Search for a target band gap among crystals that contain tin

This search aims to identify, among 11 crystals that contain tin, one whose band gap equals 2.439 eV within 0.050 eV. The band gap of each candidate is computed individually with PBE in the unnamed plane-wave code.

For each candidate, the volume per atom has already been calculated. The values are as follows.

\begin{tabular}{lr}
\hline
candidate & volume per atom (Å³) \\
\hline
Au4SnPbP4 (Amm2) & 21.38 \\
SiGeSn4C4 (I-4) & 16.96 \\
NiCu2Sn (F-43m) & 13.98 \\
Cd2Sn2PbS5 (I4/mmm) & 23.90 \\
Ge3Sn3N8 (P-6) & 14.71 \\
Sn4Te2SeS5 (Cm) & 27.56 \\
Si7Sn (Cm) & 22.10 \\
SnC (zinc blende) & 16.46 \\
AlSn (NiAs type) & 24.20 \\
SrSn2PbO6 (Pmn2\_1) & 13.87 \\
HfSnO4 (I4\_1/amd) & 13.35 \\
\hline
\end{tabular}

Earlier results show a trend for crystals that contain tin: those with a larger volume per atom mostly have a smaller band gap. Candidates are chosen with this in mind.

The first candidate is Ge3Sn3N8, with a calculated band gap of 0.550 eV. Because the result lies below the target, the choice falls on a crystal with a smaller volume per atom, namely SrSn2PbO6 (13.87 Å³). The calculated value is 1.244 eV. This is below the target, so a crystal with a smaller volume per atom is taken next. The choice is HfSnO4, whose volume per atom is 13.35 Å³, and it gives 2.446 eV. This satisfies the tolerance, so the crystal is the one sought. The search required three runs in total.